At which biaxial strain in the (100) plane does the minimum direct gap of VAgSeO5 (Pbcm) come to 0.409 eV, to within 0.006 eV? This is answered here by PBEsol calculations using Quantum ESPRESSO. Runs are limited to the following settings: -1.5, -0.75, 0, +0.75 and +1.5 %.

Starting at 0 %, the calculation yields 0.426 eV. The value is above the target, and the direction of change is not yet known, so -0.75 % is tried next. It gives 0.449 eV.

From a straight line through the two latest points, the target is expected at about +0.55 %. A run at +0.75 %, the nearest possible setting, gives 0.396 eV. The results for 0 % and +0.75 %, two adjacent settings, bracket the target of 0.409 eV, yet neither lies within the tolerance, so no setting can be given. Of the two, +0.75 % comes closest, with 0.396 eV. The target is reached at about +0.43 % when a straight line is drawn between the two results.